### A search among crystals of space group P4/nmm that contain tellurium for a given elastic constant C11

Among 9 crystals of space group P4/nmm that contain tellurium, a crystal with an elastic constant C11 of 63.88 GPa, within 2.00 GPa, is sought. Each candidate is calculated in turn with PBEsol using the unnamed plane-wave code.

Earlier calculations give the following values of formation energy for the candidates.

```
candidate   formation energy (eV/atom)
Na2Ag2TeSe                     -0.5504
La2SbTe3                       -1.3571
ThAsTe                         -1.1856
NaAgTe                         -0.5200
BaCuTe2                        -0.9240
ThSbTe                         -1.0664
ThInTe                         -0.8135
ThBiTe                         -0.9373
KAgTe                          -0.5931
```

The choice of candidates follows a trend seen in earlier results for crystals of space group P4/nmm that contain tellurium, where a higher formation energy mostly goes with a lower elastic constant C11. For ThBiTe, the first candidate, the elastic constant C11 comes out as 105.10 GPa. With the result too high, the search turns to a higher formation energy. NaAgTe, with -0.5200 eV/atom, gives 64.26 GPa. This lies inside the tolerance, which identifies this crystal as the one sought.